We searched for the biaxial strain in the (001) plane that brings the density of CrW3O12 (Cm) to 5.976 g/cm³ within 0.009 g/cm³, calculating each setting with r2SCAN in VASP. The available runs are restricted to 0, +1, +2 and +3 %, and intermediate settings were not computed.

A first calculation at +2 % yields 5.925 g/cm³. The value so far is too low, and since stretching a crystal usually lowers its density, the next run moved to 0 %, which gave 6.016 g/cm³. By a linear estimate from the last two results the target lies near +0.9 %, so the next run was at +1 %, the closest available, giving 5.974 g/cm³. The target, 5.976 g/cm³, is thus reached within the tolerance after three runs, and the search ends.

The table below lists all runs described above, in the order in which they were made.

\begin{tabular}{lr}
\hline
strain (\%) & density (g/cm³) \\
\hline
2 & 5.925 \\
0 & 6.016 \\
1 & 5.974 \\
\hline
\end{tabular}